**Finding the strain along [110] under uniaxial stress that gives Cr3Ir (Pm-3n) a target density**

At which strain along [110] under uniaxial stress does the density of Cr3Ir (Pm-3n) reach 11.79 g/cm³, within 0.01 g/cm³? You answer this with r2SCAN calculations in VASP. You can run the calculation only at -1.6, -0.8, 0, +0.8 and +1.6 %.

The first run, at 0 %, gives 11.84 g/cm³. The current value is too high. From physics we know that stretching a crystal usually lowers its density, so +0.8 % is the sensible next choice. It yields 11.81 g/cm³. Drawing a straight line through the last two results puts the target near +1.33 %. The run at +1.6 %, the nearest setting, gives 11.79 g/cm³. This lies within the tolerance, so the search stops.